Calculations with RPBE in GPAW were used to find which of 10 crystals that contain indium has a minimum direct gap of 1.239 eV, within 0.080 eV. We calculated one candidate at a time. Structural relaxation was carried out earlier with a separate method, PBEsol.

The candidates and their known mean atomic mass are listed below.

| candidate | mean atomic mass (u) |
|---|---|
| ScGa2InO6 (P-3m1) | 40 |
| AlInAsP (R3m) | 62 |
| AlIn2As3 (P3m1) | 80 |
| Ga3InN4 (P-4m2) | 48 |
| NaInO2 (R-3m) | 42 |
| GaInO3 (P6_3/mmc) | 47 |
| Ga2InN3 (P3m1) | 49 |
| InAlN2 (P3m1) | 42 |
| LiIn3As2Se2 (P-4m2) | 82 |
| In2BSbAs2 (Imm2) | 85 |

In earlier results for crystals that contain indium, crystals whose mean atomic mass is higher mostly have a smaller minimum direct gap. We rely on this trend when selecting candidates. The first calculation, for Ga3InN4, gave 1.005 eV. The last result fell short of the target. We therefore moved to a lower mean atomic mass and calculated NaInO2 (42 u), obtaining 2.302 eV. The last two results define a straight line that reaches the target at a mean atomic mass of about 47 u. The nearest remaining candidate, GaInO3 with 47 u, gave 1.913 eV. After three runs, no candidate met the search criterion. The values obtained, together with the selection rule, place the mean atomic mass of the sought crystal between 47 u and 48 u. No remaining untested crystal has a mean atomic mass in that range. The nearest value, 1.005 eV, was obtained for Ga3InN4.